Which of these 11 crystals that contain indium has a Young's modulus of 266.7 GPa, give or take 9.0 GPa? We work through them one by one with PET-OMAD-S runs in UPET 0.3.1.

For a start, here is the formation energy of each candidate from earlier calculations.

```
candidate	structure	formation energy (eV/atom)
InAuP2	R3m	0.07
In4AsP3	P-43m	-0.20
AlIn2BSb2As2	Amm2	0.09
Y2Sc3In3N8	Cmm2	-1.15
AlGa2In2Sb5	C222	-0.09
InAgS2	I-42d	-0.43
Ga3In2Sb5	R3m	-0.09
Al5InP6	P31m	-0.50
Al3In3As5P	Cm	-0.31
LuScIn2N4	P2/m	-0.84
GaInSb2	R-3m	0.02
```

In earlier results for crystals that contain indium, those with a higher formation energy mostly showed a lower Young's modulus. So we lean on the formation energy when choosing. Al3In3As5P goes first and gives 76.9 GPa. Too low, so we chose Y2Sc3In3N8, with a lower formation energy of -1.15 eV/atom. It gives 265.4 GPa. That matches 266.7 GPa within the tolerance, so this is our crystal.